Which of the crystals of space group Cm has the wanted mean nearest-neighbour distance

Which of the 9 crystals of space group Cm has a mean nearest-neighbour distance of 2.3957 Å, within 0.0300 Å? We calculate the mean nearest-neighbour distance of one candidate after another with LDA in VASP. The following list gives the known mean atomic mass for all candidates.

```
candidate    mean atomic mass (u)
Al3In3SbP5                  58.50
TaNb3C2N2                   63.96
ZrHf2TeSeS4                 87.00
SiGePb2O6                   61.11
Ga2Cd3SnO8                  51.67
Ge2Sb2Se2S3                 71.43
Ti2RuWO8                    42.39
ZrSiN2O                     32.66
PdWSi                      106.12
```

Earlier results for crystals of space group Cm show that those with a higher mean atomic mass mostly have a larger mean nearest-neighbour distance, and we use this to guide the choice of the next candidate.

We start with ZrHf2TeSeS4 and obtain a mean nearest-neighbour distance of 2.5583 Å. The result is too high, so we pick Ge2Sb2Se2S3, which has a lower mean atomic mass of 71.43 u. Its calculation gives 2.5666 Å. With Ge2Sb2Se2S3, the value moved away from the target instead of towards it, which shows that the mean atomic mass is not the only factor. We continue the search. Since the result is above the target, we turn to a crystal with a lower mean atomic mass, namely Al3In3SbP5 (58.50 u). It gives 2.4158 Å. This crystal satisfies the target of 2.3957 Å, which ends the search.